Finding a target shear modulus among crystals with the zinc-blende structure

Which of 10 crystals with the zinc-blende structure has a shear modulus of 189 GPa, within 1 GPa? To find out, the shear modulus is calculated with PBEsol+D3(BJ) in SIESTA for one candidate at a time.

Earlier calculations provide the volume per atom of every candidate. These values are collected in the following table.

```
candidate  volume per atom (Å³)
InAs                      27.91
GaSb                      28.16
HgS                       25.22
AlSb                      28.74
SiC                       10.31
MgO                       12.00
HgTe                      34.33
InP                       25.17
CdSe                      27.05
InSb                      34.01
```

We know from earlier results that, within crystals with the zinc-blende structure, a larger volume per atom usually comes with a lower shear modulus, and we let this guide the choice. The first candidate is CdSe. Its shear modulus is 13 GPa. This is too low, so the next candidate should have a smaller volume per atom. We take SiC, with a volume per atom of 10.31 Å³, and obtain 189 GPa. This value lies within the tolerance of the target, so this crystal is the one we were looking for.